Search over 8 crystals with the cubic perovskite structure for a maximum zone-centre phonon frequency without LO shift of 612.0 cm⁻¹ within 20.0 cm⁻¹. Method: SevenNet-l3i5 in SevenNet 0.13.0, one candidate per run. Mean nearest-neighbour distance for each candidate, from earlier calculations:

| candidate | mean nearest-neighbour distance (Å) |
|---|---|
| GaCoO3 | 1.998 |
| KTaO3 | 2.155 |
| RbSnF3 | 2.566 |
| CaFeH3 | 1.908 |
| KPbF3 | 2.622 |
| LaNbO3 | 2.216 |
| KZnF3 | 2.235 |
| SrRuS3 | 2.582 |

In earlier results for crystals with the cubic perovskite structure, mean nearest-neighbour distances and maximum zone-centre phonon frequencies without LO shift mostly move in opposite directions, a larger mean nearest-neighbour distance going with a lower maximum zone-centre phonon frequency without LO shift. This guides the choice. The first candidate is KZnF3, with a maximum zone-centre phonon frequency without LO shift of 388.5 cm⁻¹. Too low, hence GaCoO3, with mean nearest-neighbour distance 1.998 Å, which is smaller. It gives 571.8 cm⁻¹. The last two results, joined by a straight line, point to a mean nearest-neighbour distance near 1.946 Å. CaFeH3, at 1.908 Å, comes nearest and gives 953.4 cm⁻¹. The search closes without a find. Between 1.908 Å and 1.998 Å, where the results and the guiding rule put the mean nearest-neighbour distance of the wanted crystal, there is no untried candidate. Of all results, the one for GaCoO3 came closest, at 571.8 cm⁻¹.